### Search among crystals of space group Cm that contain nitrogen for a wanted Young's modulus

The search covers 9 crystals of space group Cm that contain nitrogen. Sought: a Young's modulus of 244 GPa within 8 GPa, calculated with PET-MAD-S 1.6+D3(BJ) in UPET, one candidate per run.

Earlier calculations give the following formation energy for the candidates.

```
candidate	formation energy (eV/atom)
Y3Sc2GaN6	-1.7640
Al3GaIn2N6	-0.9567
GaB5PN5	-0.9991
InB7N8	-0.9976
Ga3In3Sb2N4	-0.0825
Al2Ga2InN5	-0.9618
Sc3AlIn2N6	-1.3502
YSc5InN7	-1.9222
AlGa2In3N6	-0.5411
```

Among crystals of space group Cm that contain nitrogen, those with a higher formation energy have mostly had a lower Young's modulus in earlier results. The choice follows this trend.

Starting with Al2Ga2InN5, the Young's modulus comes out as 267 GPa. Since the value is above the target, Al3GaIn2N6 follows, with its higher formation energy of -0.9567 eV/atom. It gives 246 GPa. That matches the target within tolerance. The search ends with this crystal.